# Going through crystals that contain scandium to match an effective electron mass

Which of 11 crystals that contain scandium has an effective electron mass of 0.502 mₑ, within 0.050 mₑ? To find out, we run LDA calculations in GPAW 26.7.0, one candidate per run. One thing to keep in mind is that the structures were relaxed beforehand with a different method, PBE. Here is the minimum direct gap for every candidate, taken from earlier calculations:

```
candidate         minimum direct gap (eV)
ScInN2 (R-3m)                       2.293
LuScTa2O8 (Imm2)                    3.266
Sc3AlO6 (Cm)                        3.667
ScGa5N6 (P3m1)                      1.980
ScTa2AlO8 (Imm2)                    2.583
ScCuS2 (I-42d)                      1.352
ScInO3 (R3c)                        2.594
Sc2SiGeO7 (Cm)                      4.375
LuScBi2O6 (P3m1)                    1.624
ScGa3In4N8 (Pm)                     0.478
ScAlGa2N4 (P3m1)                    2.425
```

Earlier results for crystals that contain scandium show that those with a larger minimum direct gap mostly have a larger effective electron mass, so we use that to choose. The first candidate is ScAlGa2N4, and it gives 0.236 mₑ. The result lies below the target. The next candidate therefore has a larger minimum direct gap, namely ScInO3 at 2.594 eV, and gives 0.388 mₑ. Below the target. Next is LuScTa2O8, whose minimum direct gap is larger at 3.266 eV, giving 0.961 mₑ. So this is where the search ends up after three runs. From the results so far and the rule we used to steer it, the crystal we want should have a minimum direct gap between 2.594 eV and 3.266 eV, with 0.502 mₑ as the goal. None of the candidates we haven't tried yet falls inside that range. The closest result was for ScInO3, at 0.388 mₑ.